Calculations with PBEsol in GPAW are used to find, among 10 crystals that contain barium, one whose formation energy is -2.2223 eV/atom within 0.1000 eV/atom. Candidates are taken one at a time.

For each candidate, the volume per atom is already known from previous calculations and is tabulated below.

<table>
<tr><th>candidate</th><th>structure</th><th>volume per atom (Å³)</th></tr>
<tr><td>BaTl2</td><td>P6_3/mmc</td><td>32.94</td></tr>
<tr><td>BaGa2H2</td><td>P-3m1</td><td>16.88</td></tr>
<tr><td>BaSrAlGa3</td><td>P3m1</td><td>27.21</td></tr>
<tr><td>Ba2ScTaO6</td><td>P4/mmm</td><td>13.87</td></tr>
<tr><td>Ba2SO</td><td>R-3m</td><td>25.98</td></tr>
<tr><td>BaGeO3</td><td>R-3m</td><td>13.05</td></tr>
<tr><td>BaSrZrSnO6</td><td>F-43m</td><td>13.97</td></tr>
<tr><td>Ba2NbSbS6</td><td>P-3m1</td><td>25.85</td></tr>
<tr><td>Ba3HfTi2O9</td><td>P4mm</td><td>13.28</td></tr>
<tr><td>BaCl2</td><td>Pnma</td><td>28.38</td></tr>
</table>

In earlier results for crystals that contain barium, a higher formation energy was mostly found where the volume per atom was larger. This relation, limited to crystals that contain barium, is used to select candidates. The first candidate is BaTl2, with a formation energy of -0.4577 eV/atom. The value is too high. A crystal with a smaller volume per atom is taken next, Ba2NbSbS6 (25.85 Å³), and gives -1.2185 eV/atom. A straight line through the last two results puts the target at a volume per atom of about 16.50 Å³. Of the candidates left, BaGa2H2 comes closest (16.88 Å³), and it gives -0.4777 eV/atom. The result for BaGa2H2 moved away from the target, against the rule of thumb, so volume per atom is not all that counts. The search continues. Since the result exceeds the target, BaGeO3 is chosen next for its smaller volume per atom of 13.05 Å³. Its value is -2.2917 eV/atom. This crystal matches the target within the tolerance and is the one sought.